### Finding the biaxial strain in the (001) plane that gives GeO2 (rutile) the wanted maximum zone-centre phonon frequency without LO shift

So here's the problem: for GeO2 (rutile), what biaxial strain in the (001) plane gives a maximum zone-centre phonon frequency without LO shift of 827.3 cm⁻¹, to within 2.0 cm⁻¹? We'll work it out with PBEsol calculations in VASP. We can only run the calculation at a fixed set of settings, namely -1, -0.5, 0, +0.5 and +1 %.

Starting at 0 %, the result is 817.3 cm⁻¹. We're below the target, and from one run we can't see which way to go. The next run, at −0.5 %, gives 826.1 cm⁻¹. So the result falls within the tolerance, and the search is finished after two runs.